Here is a search problem. For Ge2Sb2Te5 (P-3m1), at which biaxial strain in the (0001) plane does the minimum direct gap come to 0.587 eV within 0.005 eV? The runs use HSE06@PBE in GPAW. The structures used here were relaxed beforehand with rVV10. Only the settings 0, +1, +2 and +3 % are open to us, so we work with these.

We start at 0 %. The result is 0.645 eV.

We began at one end of the range and got a value above the target. The search can only continue in one direction now. Trying +2 % gives 0.590 eV.

This meets the target of 0.587 eV within the tolerance, which took two runs in all.